We want to find the strain along [100] under uniaxial stress at which the band gap of Mg2As2O7 (C2/m) reaches 2.79 eV, within 0.01 eV. To answer this, we run WC calculations in SIESTA. We take the crystal structures as relaxed earlier with PBE. Keep in mind that runs are possible at -2, -1, 0, +1 and +2 % and at no other settings.

We start with 0 % and obtain 2.87 eV. This is too high, and a single run does not tell us which way to go, so we make a second run at +1 %. It gives 2.83 eV. A straight line through the last two runs reaches the target at about +2.0 %. The nearest setting available is +2 %, which gives 2.79 eV. With this, the target of 2.79 eV is met within the tolerance, and we stop.